Finding the biaxial strain in the (001) plane that gives NaBF4 (Cmcm) a chosen volume per atom

The target is a volume per atom of 12.832 Å³ for NaBF4 (Cmcm), within 0.030 Å³, and the variable to adjust is the biaxial strain in the (001) plane. Each run was a calculation with PET-OMat-S in UPET. It should be said that runs could only be carried out at -1, 0, +1 and +2 %, and no intermediate settings were considered.

Starting at 0 % gives a value of 12.621 Å³. It is known that stretching a crystal usually gives it more volume. As the result up to this point was too low, this pointed towards +2 %, which gave 13.053 Å³.

The last two runs, joined by a straight line, point to about +1.0 %. At +1 %, the closest setting to that, the value is 12.833 Å³. This lies close enough to the target of 12.832 Å³, and the search was therefore stopped after three runs.